I tried to determine the pressure at which ZrB2 (P6/mmm) reaches a lattice parameter a of 3.141 Å, allowing a deviation of 0.002 Å. All runs were done with PBEsol in SIESTA. Only 0, 2.5, 5 and 10 GPa could be used as settings in my runs.

I started at 0 GPa and got 3.161 Å. The value so far was too high. Since pressure usually shortens the lattice parameters, I moved to 5 GPa, which gave 3.142 Å. The result is within the tolerance, which ended the search after two runs.